Searching crystals that contain titanium for a chosen volume per atom

We have 15 crystals that contain titanium. We want one with a volume per atom of 12.5 Å³, give or take 0.2 Å³. Each candidate is calculated separately with r2SCAN in the unnamed code. The table below lists the mean atomic mass of every candidate. These values are already known.

```
candidate                structure  mean atomic mass (u)
CaTiO3            cubic perovskite                 27.19
ZrTi2WN2                      Amm2                 66.47
Ti2AlPd2P                      R3m                 61.09
Ti2GaMo                     P4/mmm                 65.35
CaTi2PbO6                     P4mm                 43.90
Ti2TaWSi4                     Pmm2                 71.61
Ti6TaVC4                        Cm                 47.26
TiVC                           R3m                 36.94
HfTiO4                      I4_1/a                 48.39
TiNiGe                half-Heusler                 59.73
BaSrHfTiO6                   F-43m                 54.73
Ca2TiNbO6                   P4/mmm                 31.69
ZrTiWSi6                        P2                 54.60
Ba2Sr2HfTi2NbO12             P-4m2                 50.45
TiNbO4                       I-4m2                 34.13
```

We can use earlier results for crystals that contain titanium. In these, a higher mean atomic mass usually comes with a larger volume per atom. So the mean atomic mass helps us choose. The first candidate is TiVC. Its volume per atom comes out as 12.0 Å³. The result is below what we want. We turn to Ti6TaVC4, which has a higher mean atomic mass of 47.26 u. Its calculation gives 13.0 Å³. By a straight line through the last two points, the target lies near 42.10 u in mean atomic mass. CaTi2PbO6 (43.90 u) is nearest and gives 12.3 Å³. This crystal is the one we wanted. The search ends after three runs.